# The thickness of a hydrogen-capped film with (110) faces needed for a given ionisation energy of GeSiC2 (I-42d)

At which thickness of a hydrogen-capped film with (110) faces does the ionisation energy of GeSiC2 (I-42d) reach 4.82 eV, within 0.01 eV? Calculations with PBE in CP2K answer the question. Calculations are available only at 6.4, 7.9, 9.5 and 11.1 Å.

A first run at 9.5 Å yields 4.80 eV. This is below the target. One run does not show which way to go, so a second run is made at 6.4 Å. It gives 4.89 eV. With the target between the results at 6.4 Å and 9.5 Å, 7.9 Å is chosen next, between the two. It yields 4.83 eV. The target is reached within the tolerance, and the search finishes here.